## ZrTi3Si2Ge2 (Pm): adjusting biaxial strain in the (010) plane to reach a given mean nearest-neighbour distance

I ask at which biaxial strain in the (010) plane the mean nearest-neighbour distance of ZrTi3Si2Ge2 (Pm) reaches 2.524 Å, within 0.002 Å, and answer it with r2SCAN calculations in VASP. For this question I am restricted to runs at -1.6, -0.8, 0, +0.8 and +1.6 %.

I start at 0 % and obtain 2.549 Å. Because stretching a crystal usually moves its atoms apart, a value that is too high tells me which side to search. I choose -0.8 % and obtain 2.538 Å. From the last two runs, a straight line points to about -1.82 %. At -1.6 %, the nearest available setting, the result is 2.525 Å. This result lies close enough to 2.524 Å, and the search ends after three runs.